At which thickness of a film with (0001) faces does the minimum direct gap of SiO2 (P3_221) come to 4.58 eV, within 0.01 eV? We run r2SCAN calculations in the unnamed plane-wave code to find out. We restrict the search to 5.4, 9.1, 12.7 and 16.3 Å, since the setup allows runs at these settings only.

The first result is 4.37 eV, at 5.4 Å. At the outermost setting the first run gives a value that is too low. The remaining candidates all lie on one side, and the next run, with 12.7 Å, gives 4.58 eV. That meets the tolerance, and the search for 4.58 eV ends here.